**Adjusting strain along [0001] under uniaxial stress to reach a target mean nearest-neighbour distance for Mg2SeS (P3m1)**

This search looks for the strain along [0001] under uniaxial stress at which the mean nearest-neighbour distance of Mg2SeS (P3m1) equals 2.4781 Å within 0.0006 Å. Each run is a SevenNet-l3i5+D3(BJ) calculation in SevenNet. In this workflow I am limited to the settings -1, 0, +1 and +2 %.

The first run, at +1 %, gives 2.4739 Å. So far the result has been too low. Stretching a crystal usually moves its atoms apart, which is why I chose +2 % for the next run. The result was 2.4784 Å. That is within the tolerance, so the search stops here. By interpolation between runs, the setting for exactly 2.4781 Å is about +1.93 %.